The aim is to find the biaxial strain in the (0001) plane at which Al2GaAs3 (P3m1) has a minimum direct gap of 0.59 eV, within 0.03 eV. Each run is a PBEsol calculation in GPAW. The choice of setting is restricted to -2.4, -1.2, 0, +1.2 and +2.4 %.

At −2.4 %, the result is 1.24 eV. Too high at the extreme setting, so the next run moves inward. At 0 % the result is 1.07 eV. The direction was right, but the step was too short. Continuing to +1.2 % gives 0.83 eV. The last two results, joined by a straight line, reach the target at about +2.4 %. At +2.4 %, the nearest available setting, the result is 0.58 eV. That meets the target of 0.59 eV. Search complete.